What we set out to find was the biaxial strain in the (001) plane that brought the strain normal to the plane of WMo (Cmme) to −0.727 % within 0.100 %, using PBEsol calculations in the unnamed code. Only the settings -1.6, -0.8, +0.8 and +1.6 % are admissible for the calculations.

To begin with we ran at +1.6 %, and the result was −1.467 %. Since a crystal that is stretched in a plane usually gets thinner across it, and our value was too low, we went to −0.8 % next. It came out at 0.729 %. Joining the last two results with a straight line pointed to about +0.79 % for the target. The run at +0.8 %, the nearest available setting, gave −0.728 %. That fell inside the tolerance, and we were done after three runs.